# A screen of crystals of space group Cm by Debye temperature

To find a crystal with a Debye temperature of 342.15 K within 10.00 K among 11 crystals of space group Cm, candidates are calculated one after another with PET-OMat-S+D3(BJ) in UPET 0.3.1.

Earlier calculations provide the mean nearest-neighbour distance of all candidates, as summarized below.

```
candidate      mean nearest-neighbour distance (Å)
Mg3Zn3Te2Se4                                2.5189
AlGa2SbP2                                   2.4014
Al5As4P                                     2.4178
Cd3HgTeSe2S                                 2.6177
TaNb2P3                                     2.5147
MgCd5SeS5                                   2.5164
AlGa2As3                                    2.4562
ScAlInN3                                    1.9864
Ga2AsP                                      2.3830
Na4Se5S                                     2.6046
InBi2SbTe4Se2                               2.9297
```

The choice is guided by earlier results for crystals of space group Cm: in these, a larger mean nearest-neighbour distance mostly comes with a lower Debye temperature.

For ScAlInN3, the first candidate, the result is 513.02 K. The value is too high, which points to a larger mean nearest-neighbour distance. The next candidate, Ga2AsP at 2.3830 Å, gives 362.83 K. Joining the last two points by a straight line gives about 2.4376 Å as the mean nearest-neighbour distance for the target. Among those left, AlGa2As3 at 2.4562 Å is nearest, with a result of 338.59 K. This is the crystal that matches 342.15 K, found after three runs.